For ZrHfO4 (P-4m2), the strain along [110] under uniaxial stress is varied until the maximum zone-centre phonon frequency without LO shift comes to 631.38 cm⁻¹ within 1.00 cm⁻¹, with each run calculated by PBE in VASP. The available settings are 0, +1.2, +2.4 and +3.6 %, and runs at settings in between are not possible.

A first run at +2.4 % comes out at 622.36 cm⁻¹.
Since the value is too low and a single run gives no direction, +3.6 % is tried next, with a result of 614.86 cm⁻¹.
From the last two runs, a straight line puts the target at about +1.0 %. Closest to that is +1.2 %, with a result of 631.08 cm⁻¹.
Being within the tolerance, this result concludes the search.